Finding the biaxial strain in the (0001) plane at which InS (P-6m2) has the desired density

To find the biaxial strain in the (0001) plane at which InS (P-6m2) has a density of 4.80 g/cm³ (within 0.01 g/cm³), I ran LDA calculations in CP2K. Runs are restricted to the following settings: -1.5, 0, +1.5 and +3 %.

The first run is at +3 % and gives 4.73 g/cm³.

So far the value is too low. The next setting follows from the fact that stretching a crystal usually lowers its density, which points to +1.5 %. Its result is 4.80 g/cm³. That is within the tolerance, so the search stops here.